At which pressure would the density of ZnGeAsN (P3m1) come to 5.70 g/cm³, within 0.03 g/cm³? We answered this with PBE runs in Quantum ESPRESSO. Only the settings 0, 2.5, 5 and 7.5 GPa were accessible to the calculations.

The search began at 2.5 GPa, with a result of 5.62 g/cm³. So far the value had been too low. As pressure raises the density, the search continued at 7.5 GPa, where the result was 5.91 g/cm³.

A linear estimate from the last two runs put the target near 3.9 GPa, so we ran at 5 GPa, the closest setting available. It gave 5.77 g/cm³. Between the neighbouring settings 2.5 GPa and 5 GPa the result passed the target of 5.70 g/cm³, but both values were outside the tolerance. We therefore recorded 5 GPa, whose value of 5.77 g/cm³ was closest, and noted that a straight line between the two results reached the target at about 3.8 GPa.